## Tuning the share of As replaced by P to reach a chosen lattice parameter c in GaAlAs2 (Cm)

Take GaAlAs2 (Cm). We change its share of As replaced by P until the lattice parameter c is 6.894 Å, within 0.004 Å. The calculations are GFN1-xTB, done in tblite 0.8.0. The catch is that runs exist for 0, 33.3, 50 and 83.3 % and for nothing in between.

Start with 83.3 %. The value comes out at 6.869 Å. At the extreme setting used first, the computed value is too low. The remaining settings lie on a single side, and 33.3 % is taken next. It gives 6.910 Å. A linear estimate from the last two points puts the target near 53 %. We run at 50 %, the closest available setting. That gives 6.892 Å. That result falls inside the tolerance. The search ends here, with three runs in total.